Among 8 crystals of the Cu3Au type, one with a net spin moment per atom of 1.379 μB (tolerance 0.040 μB) is sought. Candidates are calculated one after the other with LDA in Quantum ESPRESSO 7.5.

The following table lists the mean nearest-neighbour distance of each candidate, taken from earlier calculations.

\begin{tabular}{lr}
\hline
candidate & mean nearest-neighbour distance (Å) \\
\hline
Ni3Pt & 2.519 \\
MnZn3 & 2.584 \\
MnPt3 & 2.714 \\
MnNi3 & 2.444 \\
FeCo3 & 2.432 \\
VPd3 & 2.692 \\
FeNi3 & 2.438 \\
MnPd3 & 2.695 \\
\hline
\end{tabular}

In earlier results for crystals of the Cu3Au type, crystals with a larger mean nearest-neighbour distance were mostly found to have a smaller net spin moment per atom. This is taken into account when selecting the next candidate.

A first calculation, for MnZn3, yields 0.443 μB. To bring the value up, we go to a smaller mean nearest-neighbour distance. The candidate FeCo3, at 2.432 Å, gives 1.715 μB. From a linear estimate through the last two results, the target lies near a mean nearest-neighbour distance of 2.472 Å. The closest remaining candidate is MnNi3, at 2.444 Å, which gives 1.036 μB. The result lies below the target. We therefore move to a smaller mean nearest-neighbour distance and calculate FeNi3 (2.438 Å), which yields 1.158 μB. The search ends here without a match. Based on the results so far and the rule that guided the search, the wanted crystal should have a mean nearest-neighbour distance between 2.432 Å and 2.438 Å, but none of the untried candidates falls in that range. The closest result came from FeNi3, at 1.158 μB.